Search among 16 crystals that contain lithium for one with a maximum zone-centre phonon frequency without LO shift of 724 cm⁻¹, with a tolerance of 40 cm⁻¹. The maximum zone-centre phonon frequency without LO shift of each candidate is calculated in turn, with PET-OMat-S in UPET. The table below collects the volume per atom of each candidate, known from previous calculations.

| candidate | structure | volume per atom (Å³) |
|---|---|---|
| Li2WSnS6 | R3 | 22.192 |
| LiNi2Ag3H4 | Amm2 | 10.283 |
| Li2BeSnS4 | I-4 | 20.039 |
| Li2Mg4NiPt | R-3m | 16.216 |
| LiPC2O6 | R32 | 10.265 |
| BaLi4N2 | I4_1/amd | 15.201 |
| Li2Pt | P6/mmm | 13.521 |
| Li3Co2NiO6 | C2/m | 8.362 |
| LiCuSi2B2 | P-3m1 | 12.557 |
| Li4VO4 | I-4 | 12.829 |
| SrLi2 | cubic Laves | 32.278 |
| Li2ZrWO6 | R3 | 11.109 |
| LiGd2ZnIn2 | P-6m2 | 23.924 |
| Li4MoO4 | I4/m | 10.630 |
| Li2PtP2O7 | Imma | 13.035 |
| LiCo3C | Pm-3m | 10.274 |

Within crystals that contain lithium, earlier results mostly pair a larger volume per atom with a lower maximum zone-centre phonon frequency without LO shift. The selection follows this.

1. A first calculation on LiCuSi2B2 returns 773 cm⁻¹.
2. Above target, so the next pick is Li2Pt, whose volume per atom, 13.521 Å³, is larger. Result: 492 cm⁻¹.
3. The result lies below the target, so the search moves to a smaller volume per atom. Li4VO4, at 12.829 Å³, gives 714 cm⁻¹.

That matches the target within tolerance, and the search ends with this crystal.